**The band gap of crystals that contain tin and a search for a chosen value**

Here we search 13 crystals that contain tin for one whose band gap comes to 2.1 eV within 0.2 eV. Calculations with LDA in ABINIT are run for one candidate at a time. The structures themselves come from an earlier relaxation with r2SCAN, not from the method used for the properties. For each candidate we already know the mean atomic mass, as the following table shows.

```
candidate	mean atomic mass (u)
Zr2HfSnO8 (C222)	50.64
Cs2SnI3Br3 (R3m)	111.66
Rb4Au7Sn2 (R-3m)	150.62
Mg2SnPBr3 (P4/mmm)	62.57
LiPt2Sn (P6_3/mmc)	128.95
Zr3Sn3N8 (R3)	52.99
TiGe4SnO12 (C2)	36.06
Sr2ZrSnO6 (Fm-3m)	48.12
Tl2SnCl6 (Fm-3m)	82.24
SiGe2SnO8 (C2/c)	35.00
MgHfZnSnO6 (R3)	48.29
Ba2TiSnO6 (P4/mmm)	53.72
Mg4SiSnO8 (F-43m)	26.57
```

For crystals that contain tin, earlier results show that the mean atomic mass and the band gap mostly move in opposite directions, so that a higher mean atomic mass goes with a smaller band gap. We used this trend to pick the next candidate.

The first candidate is Sr2ZrSnO6, and its band gap comes out as 4.0 eV. Since we are above the target, we look for a higher mean atomic mass. For Cs2SnI3Br3 it is 111.66 u, and the result is 0.5 eV. Drawing a straight line through the last two results, we expect the target near a mean atomic mass of 82.61 u. The closest remaining candidate is Tl2SnCl6 (82.24 u), which yields 2.2 eV. That matches the target of 2.1 eV, and so this crystal is the one sought. The search took three runs in total.